# Adjustment of strain along [001] under uniaxial stress to set the uniaxial stress of ZnS (zinc blende)

Sought: the strain along [001] under uniaxial stress that gives ZnS (zinc blende) a uniaxial stress of 0.5 GPa ± 0.1 GPa. Method: PET-OMAD-S. Program: UPET. Calculations are available only at -1.6, -0.8, +0.8 and +1.6 %.

An initial calculation at -1.6 % gives -0.8 GPa. The result is too low. The next setting, +0.8 %, was taken on the side indicated by the fact that more stretching needs more tensile stress. It gave 0.5 GPa. This meets the target within the tolerance. No further runs were made.